# The formation energy of crystals that contain tantalum and the choice of a crystal

Which of 9 crystals that contain tantalum reaches a formation energy of −1.67 eV/atom, within 0.10 eV/atom? Each candidate is calculated in turn with PBE in VASP 6.6.1.

Already known for each candidate is the mean atomic mass, listed as follows.

```
candidate,structure,mean atomic mass (u)
Ta2MoN3,P-6,83
Li2TaNbS6,Pmc2_1,48
TaNb3O10,Pm,44
HfTa2O6,P-3m1,71
Lu3TaO7,Cmcm,74
TaAl,WC type,104
TaPb2SbO6,P4/mmm,81
Ta6Mn4Al5,P4_2/mnm,96
TaNbV2O8,C2/m,42
```

In crystals that contain tantalum, as earlier results show, the formation energy mostly rises with the mean atomic mass, being higher where the mean atomic mass is higher, and the choice follows this.

The search starts with HfTa2O6, which gives −2.70 eV/atom. The result is too low, which points to a higher mean atomic mass. The next candidate is therefore Ta6Mn4Al5, with a mean atomic mass of 96 u, and it gives −0.11 eV/atom. A straight line through the two latest results suggests a mean atomic mass near 81 u. The remaining crystal closest to it is TaPb2SbO6 (81 u), with a result of −1.61 eV/atom. This crystal is therefore the one sought, found after three runs.